We look for a band gap of 1.105 eV, to within 0.060 eV, among 12 crystals that contain sulfur, calculating the candidates one by one with HSE06+D3 in VASP.

The table below gives the mean nearest-neighbour distance for each candidate, as obtained in earlier calculations.

| candidate | mean nearest-neighbour distance (Å) |
|---|---|
| HgS (P3_221) | 2.366 |
| BiS2 (C2/m) | 2.408 |
| P8Se11S (P1) | 2.246 |
| AlS (P6_3/mmc) | 2.301 |
| ZrS3 (P2_1/m) | 2.321 |
| BiSb5Te3Se4S2 (P1) | 2.718 |
| Sb6Te3Se4S2 (P-1) | 2.682 |
| Bi4TeSe3S2 (Cm) | 2.873 |
| InS (R-3m) | 2.517 |
| Bi4Sb2Te3Se4S2 (P-1) | 2.782 |
| ZrTiS4 (C2/m) | 2.446 |
| AsH2C8SF3 (P-1) | 1.345 |

Earlier results for crystals that contain sulfur show that those with a larger mean nearest-neighbour distance mostly have a smaller band gap, and we use this to guide the choice. Starting with Sb6Te3Se4S2, we get 1.166 eV. To bring the result down, we choose BiSb5Te3Se4S2, whose mean nearest-neighbour distance is larger at 2.718 Å. The calculation gives 1.154 eV. This is the crystal we were looking for, and the search ends here.